# Finding the pressure at which AlB3N4 (Imm2) reaches a target lattice parameter a

We want the pressure at which AlB3N4 (Imm2) has a lattice parameter a of 2.6170 Å. A tolerance of 0.0010 Å is allowed. The runs use PBE+D3(BJ) in the unnamed plane-wave code. Only 0, 2, 4 and 6 GPa can be used as settings.

The first run is at 0 GPa. It gives 2.6374 Å. We try 2 GPa next, because the value is too high and pressure usually shortens the lattice parameters. The run gives 2.6300 Å. A straight line through the last two runs reaches the target at about 5.5 GPa. The nearest available setting is 6 GPa. It gives 2.6174 Å. This is within the tolerance. The search ends after three runs.

Table of runs, in the order made:

```json
[
  {"pressure (GPa)": 0, "a (Å)": 2.6374},
  {"pressure (GPa)": 2, "a (Å)": 2.6300},
  {"pressure (GPa)": 6, "a (Å)": 2.6174}
]
```